### Finding the strain along [111] under uniaxial stress that gives GeFe2O4 (spinel) the wanted transverse strain

Using VASP with PBE, I searched for the strain along [111] under uniaxial stress at which the transverse strain of GeFe2O4 (spinel) comes to -0.663 %, within 0.060 %. The runs are limited to the following settings: -1.6, -0.8, +0.8 and +1.6 %.

At +0.8 % the result is -0.314 %.

The value so far is too high. Since a crystal that is stretched in one direction usually shrinks across it, the next run goes to +1.6 %, which gives -0.621 %. That meets the target of -0.663 % within the tolerance. The search is finished.